Which of 11 crystals that contain sulfur has a mean nearest-neighbour distance of 2.3234 Å, within 0.0080 Å? Candidates are calculated one at a time, using PBEsol+D3 in GPAW 26.7.0.

Below, each candidate appears with its known mean atomic mass.

\begin{tabular}{lr}
\hline
candidate & mean atomic mass (u) \\
\hline
In2CdS4 (spinel) & 67.2 \\
AlBiS3 (R3c) & 66.4 \\
Al2SeS (P-3m1) & 41.2 \\
AgGaS2 (I-42d) & 60.4 \\
Ga2CdS4 (spinel) & 54.3 \\
ZnAl2S4 (spinel) & 35.4 \\
GaAgSeS (I2\_12\_12\_1) & 72.2 \\
Al2CdS4 (spinel) & 42.1 \\
Li3Al2GaS6 (C2) & 28.1 \\
GaS (rock salt) & 50.9 \\
LiS2ClO2 (Imm2) & 23.1 \\
\hline
\end{tabular}

Among crystals that contain sulfur, a higher mean atomic mass mostly goes with a larger mean nearest-neighbour distance. Earlier results show this. The choice of candidate follows it. The opening candidate, In2CdS4, yields 2.5197 Å. That is too high. The next candidate has a lower mean atomic mass: Ga2CdS4, at 54.3 u. It gives 2.4517 Å. By a linear estimate, the target lies near a mean atomic mass of 30.0 u. The next candidate is Li3Al2GaS6 (28.1 u), the closest left. It gives 2.3219 Å. This crystal fits the requirement. No further candidates are needed.